**Finding the pressure at which GaIn3P4 (Pmmm) reaches a chosen lattice parameter a**

For GaIn3P4 (Pmmm), the task is to find the pressure at which the lattice parameter a comes to 3.75 Å, give or take 0.01 Å. The runs were done with PET-OMAD-S in UPET 0.3.1. Keep in mind that we can only run the calculations at 0, 1.5, 3 and 4.5 GPa, so the answer has to be one of those settings.

The first run, at 0 GPa, gives 3.79 Å. The current result is too high, and pressure usually shortens the lattice parameters. Putting those two together, the next setting to try was 1.5 GPa. It gave 3.77 Å. A linear estimate from the last two runs suggests 3.0 GPa. I ran the nearest available setting, 3 GPa, and got 3.75 Å. That is close enough to 3.75 Å, so no further runs were needed.

Below are all the runs described above, listed in the order I made them.

| pressure (GPa) | a (Å) |
|---|---|
| 0 | 3.79 |
| 1.5 | 3.77 |
| 3 | 3.75 |